## Identifying a crystal with a target elastic constant C13 among crystals of space group I4mm that contain germanium

The task was to identify which of 9 crystals of space group I4mm that contain germanium has an elastic constant C13 of 50.1 GPa within 3.0 GPa. The elastic constant C13 was computed successively for individual candidates with PBEsol in the unnamed code.

Values of the volume per atom from earlier calculations are collected for all candidates in the following table.

```json
[
  {"candidate": "SrNiGe3", "volume per atom (Å³)": 18.579},
  {"candidate": "BaAl2AuGe", "volume per atom (Å³)": 21.799},
  {"candidate": "Ti3TaGe2", "volume per atom (Å³)": 15.783},
  {"candidate": "WSiGe", "volume per atom (Å³)": 14.128},
  {"candidate": "TaWGe", "volume per atom (Å³)": 15.922},
  {"candidate": "SrRhGe3", "volume per atom (Å³)": 19.729},
  {"candidate": "SrPdGe3", "volume per atom (Å³)": 20.222},
  {"candidate": "TiWGe", "volume per atom (Å³)": 15.179},
  {"candidate": "ZrTi3Ge2", "volume per atom (Å³)": 16.711}
]
```

Among crystals of space group I4mm that contain germanium, a larger volume per atom has mostly been found together with a lower elastic constant C13 in earlier results, and the selection of candidates was guided accordingly.

The calculation for SrNiGe3, taken first, gives 59.0 GPa. Since the result is too high, SrRhGe3, whose volume per atom is larger at 19.729 Å³, was calculated next, giving 67.3 GPa. The outcome for SrRhGe3 does not follow the rule of thumb, suggesting that the volume per atom accounts for only part of the variation. To lower the result, we selected a crystal with a larger volume per atom: SrPdGe3, at 20.222 Å³. Its calculation yields 63.8 GPa. With the value above the target, the search moved to BaAl2AuGe, a crystal with a larger volume per atom (21.799 Å³), which gives 51.6 GPa. With the tolerance met, this crystal is identified as the one sought.